The goal is a lattice parameter a of 8.6112 Å for NbWAsP3 (Cm), within 0.0090 Å. The setting varied is the pressure. Calculations use PBEsol in VASP 6.6.1. Runs are possible only at the following settings: 0, 4, 8 and 16 GPa.

The search starts at 4 GPa. The result is 8.7397 Å.

The value so far is too high. Since pressure usually shortens the lattice parameters, the next setting is taken from the side this points to. That setting is 8 GPa. It gives 8.6944 Å.

The last two results define a straight line. This line meets the target at about 15.3 GPa. The next run uses the nearest setting, 16 GPa, and gives 8.6165 Å.

The result is close enough to the target. The search finishes after three runs.